Goal: a density of 3.168 g/cm³ (within 0.010 g/cm³) for SiC (P6_3mc), reached by changing the biaxial strain in the (0001) plane. Calculations were done with Tersoff in LAMMPS. Only the settings -1.2, 0, +1.2 and +2.4 % were available for the runs.

At 0 %, the first calculation gave 3.301 g/cm³.

Because stretching a crystal usually lowers its density and the last result was too high, the next setting followed directly: +1.2 %. Its run gave 3.230 g/cm³.

A straight line through the last two runs reached the target at about +2.2 %. The nearest available setting was +2.4 %, which gave 3.161 g/cm³.

That result met the target of 3.168 g/cm³, and no further runs were made.